The aim is to find, among 9 crystals that contain arsenic, one with a minimum direct gap of 1.13 eV (tolerance 0.03 eV). Each candidate is calculated in turn with PBEsol+D3 in SIESTA 5.4.2. These calculations use structures relaxed with PBEsol. The known mean atomic mass of each candidate:

| candidate | mean atomic mass (u) |
|---|---|
| GaAlAs2 (P-4m2) | 62 |
| Al3In3As2P4 (Cm) | 58 |
| Al3Ga2Sb4As (R3m) | 78 |
| Ga5InAs6 (R3) | 76 |
| Al3SbAsP (Imm2) | 51 |
| AlGaInAs3 (Cm) | 73 |
| Ga5As3P2 (R3m) | 64 |
| Al3In3As4P2 (Cm) | 66 |
| AlGaAg2As2I2 (C2) | 90 |

The choice is guided by earlier results for crystals that contain arsenic: where the mean atomic mass is higher, the minimum direct gap is mostly smaller. For Al3In3As2P4, the first candidate, the result is 1.45 eV. Since the value is too high, we pick Al3In3As4P2 with its higher mean atomic mass (66 u) and obtain 1.04 eV. A straight line through the last two results puts the target at a mean atomic mass of about 64 u. Closest among those left is Ga5As3P2 (64 u), which gives 0.99 eV. Ga5As3P2 took the value further from the target despite its mean atomic mass, so the rule of thumb has limits here. We continue. Since the value is too low, we pick GaAlAs2 with its lower mean atomic mass (62 u) and obtain 1.15 eV. The target, 1.13 eV, is met within tolerance, so the search ends with this crystal after four runs.